Using SevenNet-0 in SevenNet 0.13.0, we calculate the formation energy of 13 crystals that contain lanthanum one at a time until one reaches -3.2905 eV/atom, within 0.0900 eV/atom. For each candidate, the mean atomic mass is known in advance, as the following table shows.

| candidate | structure | mean atomic mass (u) |
|---|---|---|
| KLaZrSnO6 | I4/mmm | 48.4 |
| LaAuTe2 | R-3m | 147.8 |
| LaTaO4 | P2_1/c | 64.0 |
| LaScIn2O6 | R3 | 51.0 |
| La3Ge2N3O4 | I-4m2 | 55.7 |
| LaLuO3 | I4/mcm | 72.4 |
| LaYScSbO6 | R3 | 49.1 |
| LaLuCu2O4 | C2/m | 63.1 |
| LaCuSeO | P4/nmm | 74.4 |
| NaLaHfTiO6 | F-43m | 48.4 |
| La2PN | P4/nmm | 80.7 |
| LaAlO3 | Imma | 42.8 |
| La2PdPtBi2 | R3m | 166.2 |

For crystals that contain lanthanum, earlier results indicate that the mean atomic mass and the formation energy mostly rise together, with a higher mean atomic mass going with a higher formation energy. We let this guide the search.

We start with LaScIn2O6 and obtain a formation energy of -2.5351 eV/atom. The value is too high. A lower mean atomic mass should help, so we take LaAlO3, whose mean atomic mass is 42.8 u, and obtain -3.3442 eV/atom. This crystal satisfies the target of -3.2905 eV/atom, which ends the search.